### The band gap of crystals of four elements and the search for a wanted value

The target is a band gap of 0.4 eV, with a tolerance of 0.1 eV, and the candidates are 11 crystals of four elements. Their band gap is calculated one by one with PBEsol in PySCF 2.15.1. The crystal structures used here had been relaxed beforehand with PBE.

Each candidate's mean atomic mass is known from the outset and is listed below.

| candidate | mean atomic mass (u) |
|---|---|
| Sr2ZrTiO6 (P4/mmm) | 41.03 |
| Mg2TaAlO6 (Fm-3m) | 35.25 |
| GaInSbAs (Pmm2) | 95.31 |
| Ba2SrSn3O9 (P-3m1) | 57.49 |
| ZrHfGe2O8 (Cmm2) | 45.25 |
| CaRuSO2 (P4/mmm) | 41.04 |
| Li2BiSbTe4 (Pmma) | 106.88 |
| CdPbTeSe (Pmm2) | 131.55 |
| Ti3Pt3SiGe2 (P3m1) | 100.24 |
| Sr2TiSnO6 (P4/mmm) | 43.78 |
| Rb2KScH6 (Fm-3m) | 26.10 |

For crystals of four elements, it is known from earlier results that the mean atomic mass and the band gap mostly move in opposite directions: those with a higher mean atomic mass tend to have a smaller band gap. This served as a guide in choosing.

1. The first calculation is made for ZrHfGe2O8 and gives 2.2 eV.
2. Since the result lies above the target, the next candidate should have a higher mean atomic mass. This is Li2BiSbTe4, with 106.88 u, and its calculation gives 0.0 eV.
3. The last two results define a straight line that reaches the target at a mean atomic mass of about 95.67 u. Of the candidates not yet calculated, GaInSbAs (95.31 u) is closest, and its result is 0.0 eV.
4. The value falls short of the target, and the search therefore moves to a lower mean atomic mass. For Ba2SrSn3O9, with a mean atomic mass of 57.49 u, the result is 0.4 eV.

The result agrees with the target of 0.4 eV within the tolerance, and the search among the crystals ends here.